Mg2ZnCdO4 (P4/mmm): which pressure gives a lattice parameter c of 4.3741 Å, to within 0.0050 Å? Calculations with PET-MAD-S 1.6 in UPET should answer this. Calculations are limited to the settings 0, 3, 6 and 12 GPa.

Starting at 0 GPa gives 4.3893 Å.

As the value is too high and pressure usually shortens the lattice parameters, the search moves to 3 GPa. This gives 4.3628 Å. No setting meets the tolerance. 0 GPa and 3 GPa are neighbours and the target of 4.3741 Å lies between their results, but neither is close enough. Closest is 3 GPa, at 4.3628 Å. A straight line between the two reaches the target at about 1.7 GPa.